This search looks for the pressure that brings the volume per atom of La3YAl4O12 (Im-3m) to 10.248 Å³, to within 0.030 Å³, using PBEsol calculations in VASP. Only the settings 0, 3, 6 and 12 GPa are supported for runs.

The search starts at 0 GPa, where the result is 10.530 Å³. The result is too high, and because pressure lowers the volume per atom, the search moves to 6 GPa. This run gives 10.250 Å³. With this result inside the tolerance, the workflow finishes after two runs.